### A screen of point defects in crystals that contain titanium for a given defect formation energy

We search among 9 point defects in crystals that contain titanium for one with a defect formation energy of 3.17 eV. A difference of 0.05 eV is allowed. Each candidate is calculated in turn with PBE in CP2K. For each candidate, earlier calculations provide the outward shift of the neighbours. The following table collects them.

```
candidate,crystal structure,defect,mean outward shift of neighbours (Å)
TiMo3N4,P6_3/mmc,"Mo-on-Ti antisite, cell of 32 atoms",0.02
LiTi2BiO6,Pmm2,"O vacancy (next to 2 Ti), cell of 29 atoms",0.05
TiAl4Cu,Cmmm,"Ti-on-Al antisite (site 5 of 5), cell of 24 atoms",-0.06
TiCo2,cubic Laves,"Ti vacancy, cell of 23 atoms",-0.04
TiNiSi4,R-3m,"Ni vacancy, cell of 23 atoms",-0.06
Ba2TiTaO6,P4/mmm,"Ba vacancy, cell of 29 atoms",0.04
TiNb2Al9,C2/m,"Nb vacancy, cell of 35 atoms",-0.03
Hf3TiO8,I-42m,"Ti-on-Hf antisite (8-fold site), cell of 24 atoms",-0.04
TiTa2Si4Ge2,C2,"Si vacancy (next to 2 Ge, 7 Si, 2 Ta and 3 Ti), cell of 26 atoms",-0.03
```

For point defects in crystals that contain titanium, earlier results link outward shift of the neighbours and defect formation energy. Where the outward shift of the neighbours is larger, the defect formation energy is mostly higher too. This helps us pick candidates. We begin with the O vacancy in LiTi2BiO6 and obtain 4.31 eV. Too high. We need a smaller outward shift of the neighbours, so we take the Mo-on-Ti antisite in TiMo3N4 (0.02 Å). It gives 2.24 eV. A linear estimate through the two most recent results gives an outward shift of the neighbours of about 0.03 Å. Of the candidates still available, the Ba vacancy in Ba2TiTaO6 lies nearest at 0.04 Å, and its result is 3.16 eV. This is the crystal we want. It took three runs to find it.